Problem: at which biaxial strain in its plane does the band gap of CdI2 (single layer) reach 3.77 eV, within 0.02 eV? I answer this with GLLB-SC calculations in GPAW 26.7.0. The geometries come from a prior relaxation with r2SCAN. I can only carry out calculations at -2, -1, 0, +1 and +2 % and at no other setting.

I start at 0 %, which gives 3.89 eV. Too high. I need a second run to see which way to move, and at −1 % I obtain 3.81 eV. The result improved but is not there yet, so I continue in the same direction to −2 %, finding 3.71 eV. Between the neighbouring settings −2 % and −1 % the result passes the target of 3.77 eV, but neither comes close enough. The nearest is −1 % at 3.81 eV. Interpolating linearly, I estimate the target would be reached at about −1.4 %.